For TiSiC2 (P6_3mc), the pressure is sought at which the band gap equals 0.850 eV within a tolerance of 0.004 eV. The calculations are done with LDA in Quantum ESPRESSO 7.5. A run may be performed at each of the settings 0, 4, 8 and 12 GPa, but at no other setting.

Starting at 0 GPa, the calculation gives 0.930 eV. The first run, at the extreme setting, gave a value that was too high, which leaves only one direction open. The run at 8 GPa comes next and yields 0.874 eV. Drawing a straight line through the last two points puts the target near 11.4 GPa. The next run is therefore made at 12 GPa, the nearest available setting, and gives 0.848 eV. The target is thus met within the tolerance, and the search concludes after three runs.